The question here is at which share of Y replaced by Ga the lattice parameter c of Y2Sc3N5 (C2/m) reaches 7.035 Å, within 0.030 Å. We answer it with PET-MAD-S 1.6 calculations in UPET. For this question the available settings are 0, 25, 50, 75 and 100 %. Intermediate values cannot be run.

The search begins at 100 %, with a result of 6.820 Å.

Since the first run, at the very edge of the range, fell short of the target, the search could only move one way. The run at 75 % followed and returned 7.055 Å.

That is close enough to the target of 7.035 Å, and the search stops after two runs.

For reference, interpolating between runs gives about 77.1 % as the setting for exactly 7.035 Å.